My question here is simple: what biaxial strain in the (001) plane brings the volume per atom of Ca2H2BrCl (P4mm) to 17.681 Å³, give or take 0.009 Å³? To find out, I ran PET-MAD-S 1.6+D3(BJ) calculations in UPET. Only the following settings could be computed: -3, -2, -1 and 0 %.

The first calculation, at 0 %, comes out at 17.862 Å³. So far the value was too high. It is well established that stretching a crystal usually gives it more volume, so the next setting to try was -2 %, and it gave 17.763 Å³. The linear estimate from the last two runs is about -3.7 %. The nearest setting I can use is -3 %, which gives 17.675 Å³. That is close enough to the target of 17.681 Å³, so the search ends after three runs.